**Screening point defects in crystals that contain silicon for a target maximum gap near the Fermi level**

The task is to find which of 13 point defects in crystals that contain silicon has a maximum gap near the Fermi level of 1.268 eV, within 0.100 eV. The maximum gap near the Fermi level is calculated for one candidate at a time with PBE in Quantum ESPRESSO 7.5. The table below lists the distance to the site's neighbours of each candidate, taken from earlier calculations.

| candidate | crystal structure | defect | mean distance to neighbours (Å) |
|---|---|---|---|
| Si3Ge | R-3m | Ga-doped, cell of 32 atoms | 2.41 |
| Si5GeN8 | I-4 | Sb-doped, cell of 28 atoms | 2.13 |
| MgSiN2 | R-3m | In-doped, cell of 28 atoms | 2.30 |
| SiGe3O8 | P2/m | 8.33% Al | 1.91 |
| Si5Ge | Imm2 | P-doped, cell of 30 atoms | 2.38 |
| LuNbSi2O8 | I-4m2 | In-doped, cell of 48 atoms | 2.00 |
| Si2GeO6 | C2 | Bi-doped, cell of 36 atoms | 2.11 |
| Si3Ge3N8 | R-3m | Sb-doped, cell of 28 atoms | 2.02 |
| Si2GeN4 | P1 | Sb-doped, cell of 28 atoms | 2.07 |
| SiSnC2 | P6_3mc | N-doped, cell of 32 atoms | 2.11 |
| SiO2 | P4_12_12 | B-doped, cell of 24 atoms | 1.46 |
| Si6GeC5 | P31m | Pb-doped, cell of 36 atoms | 2.28 |
| SiC | Imm2 | B-doped, +2.25% biaxial strain in the (110) plane, cell of 32 atoms | 1.97 |

Among point defects in crystals that contain silicon, a larger distance to the site's neighbours has in earlier results mostly gone with a smaller maximum gap near the Fermi level, and the choice is made accordingly.

Sb-doped Si3Ge3N8 is calculated first. Its maximum gap near the Fermi level is 1.587 eV.

The result is too high. The next candidate therefore has a larger distance to the site's neighbours: Sb-doped Si2GeN4, at 2.07 Å, which gives 1.922 eV.

The value for Sb-doped Si2GeN4 runs counter to the rule of thumb and moves away from the target. Factors other than the distance to the site's neighbours evidently contribute, and further candidates are examined. With the value too high, the next choice is Sb-doped Si5GeN8, whose distance to the site's neighbours of 2.13 Å is larger. The calculation gives 1.278 eV.

This meets the target within the tolerance, and the crystal sought is thus identified.